This report tracks a search among 14 films with (11-20) faces for an ionisation energy of 6.141 eV within 0.050 eV, using PBEsol in GPAW 26.7.0, one candidate per run. All calculations use structures relaxed with PBE. The band gap of each candidate is known from earlier calculations:

<table>
<tr><th>candidate</th><th>crystal structure</th><th>film</th><th>band gap (eV)</th></tr>
<tr><td>Ga3AsP2(11-20)</td><td>P3m1</td><td>3.9 Å</td><td>1.817</td></tr>
<tr><td>NaBiSeS(11-20)</td><td>R3m</td><td>8.3 Å</td><td>1.692</td></tr>
<tr><td>CdSnTe3(11-20)</td><td>R3m</td><td>8.8 Å</td><td>0.718</td></tr>
<tr><td>GaAlSb2(11-20)</td><td>R3m</td><td>4.4 Å</td><td>1.156</td></tr>
<tr><td>ZnCdSeS(11-20)</td><td>P3m1</td><td>6.1 Å</td><td>1.941</td></tr>
<tr><td>In2AsP(11-20)</td><td>R3m</td><td>8.6 Å</td><td>0.962</td></tr>
<tr><td>TiSiC2(11-20)</td><td>P6_3mc</td><td>8.1 Å</td><td>0.570</td></tr>
<tr><td>Al2SbAs(11-20)</td><td>P3m1</td><td>8.4 Å</td><td>1.322</td></tr>
<tr><td>AlGaIn2P4(11-20)</td><td>P3m1</td><td>4.0 Å</td><td>2.018</td></tr>
<tr><td>AlGa2P3(11-20)</td><td>P3m1</td><td>7.8 Å</td><td>1.268</td></tr>
<tr><td>NaBiF4(11-20)</td><td>R-3m</td><td>8.2 Å</td><td>4.259</td></tr>
<tr><td>AlN(11-20)</td><td>–</td><td>11 Å, Al at the surface</td><td>2.945</td></tr>
<tr><td>InBPN(11-20)</td><td>R3m</td><td>10.2 Å</td><td>0.230</td></tr>
<tr><td>Zn2CdTe3(11-20)</td><td>P3m1</td><td>6.7 Å</td><td>1.669</td></tr>
</table>

Earlier results show that for films with (11-20) faces the band gap and the ionisation energy mostly rise together: a larger band gap, a higher ionisation energy. The choice follows this rule.

We start with TiSiC2(11-20). Its ionisation energy comes out as 4.266 eV.

Since the value is too low, we pick NaBiF4(11-20), whose band gap is larger at 4.259 eV. The result is 6.659 eV.

Too high. We move to a smaller band gap and take AlGaIn2P4(11-20) (2.018 eV), which gives 5.651 eV.

A straight line through the last two results puts the target at a band gap of about 3.107 eV. Of the remaining candidates, AlN(11-20) comes nearest (2.945 eV) and gives 5.837 eV.

With all four runs done, the search has not reached its target of 6.141 eV. The band gap sought should fall between 2.945 eV and 4.259 eV, as the results and the search rule indicate, but the untried candidates all lie outside that range. The closest value, 5.837 eV, belongs to AlN(11-20).